Calculations with PBE in SIESTA are used to find the pressure at which the volume per atom of Ga3B2Sb2P3 (R3m) comes to 18.6 Å³, to within 0.1 Å³. Calculations are available only at 0, 2, 4 and 8 GPa.

At 4 GPa, the starting point, the calculation gives 19.3 Å³.

The value obtained so far is too high. Since pressure lowers the volume per atom, the next setting is 8 GPa, which gives 18.6 Å³. The result meets the target of 18.6 Å³ within the tolerance, so the search stops after two runs.